The question is which of 8 crystals of space group P2_1/c comes within 0.20 eV of a band gap of 3.42 eV. Calculations with HSE06 in VASP 6.6.1 check one candidate at a time. A prior relaxation with r2SCAN supplies the structures used here.

Already known for each candidate is the mean atomic mass, listed here:

```
candidate  mean atomic mass (u)
LiBO2                     12.44
TaFeO4                    50.13
YTaO4                     55.64
HfS2                      80.87
AuP2                      86.31
FeAsSe                    69.91
HfO2                      70.16
HfSe2                    112.14
```

Among crystals of space group P2_1/c, earlier results show that a higher mean atomic mass mostly goes with a smaller band gap. This guides the choice.

1. For FeAsSe, the first candidate, the calculation gives 1.10 eV.
2. The result falls short of the target. We move to a lower mean atomic mass and pick TaFeO4 (50.13 u), which gives 2.51 eV.
3. Since the value is too low, we choose LiBO2, whose mean atomic mass is lower at 12.44 u. Its result is 7.56 eV.

The search ends without a match. The results so far and the search rule place the wanted crystal at a mean atomic mass between 12.44 u and 50.13 u, but no untried candidate falls in that range. The closest result is that of TaFeO4, at 2.51 eV.